Looking for a minimum direct gap of 0.48 eV within 0.06 eV among 13 crystals that contain indium, calculating one candidate at a time with vdW-DF-C09 in SIESTA.

Below is the volume per atom per candidate, as found in earlier calculations.

```
candidate,volume per atom (Å³)
LuScIn2N4 (P2/m),12.53
InP (wurtzite),26.04
InOF (Fddd),12.97
InAlN2 (P3m1),13.16
LiInO2 (P6_3/mmc),13.89
Ga5InN6 (Cm),12.26
In4Te2SeS (P3m1),31.57
InBSbP (R3m),22.12
Ga2InP3 (R3),22.41
InP (zinc blende),25.97
In2CdO4 (spinel),14.13
GaInAsP (Pmm2),24.63
AlGaIn2S6 (P-6m2),21.16
```

The choice is guided by earlier results for crystals that contain indium, where a larger volume per atom mostly came with a smaller minimum direct gap.

1. In2CdO4 goes first and gives 0.95 eV.
2. Too high, so we chose InBSbP, with a larger volume per atom of 22.12 Å³. It gives 0.69 eV.
3. Since the value exceeds the target, the next candidate is InP (zinc blende), whose volume per atom is larger at 25.97 Å³. Its result is 0.51 eV.

That matches 0.48 eV within the tolerance, so this is our crystal.